Finding the biaxial strain in the (001) plane that gives LaPd3 (Cu3Au type) a chosen volume per atom

We seek the biaxial strain in the (001) plane at which LaPd3 (Cu3Au type) has a volume per atom of 18.621 Å³, to within 0.030 Å³. The answer comes from PBE calculations run in GPAW. Calculations are available only at -3, -2, -1 and 0 %.

The first setting tried is 0 %. It gives 19.010 Å³. The value so far is too high. It is known that stretching a crystal usually gives it more volume. The next run therefore uses -1 %, which gives 18.814 Å³. Fitting a straight line through the last two runs suggests about -2.0 %. At -2 %, the nearest available setting, the value is 18.615 Å³. This meets the target of 18.621 Å³ within the tolerance. Three runs were needed in total.

For reference, the runs are listed below. The order follows the sequence of the calculations.

```
strain (%)  volume per atom (Å³)
0                         19.010
-1                        18.814
-2                        18.615
```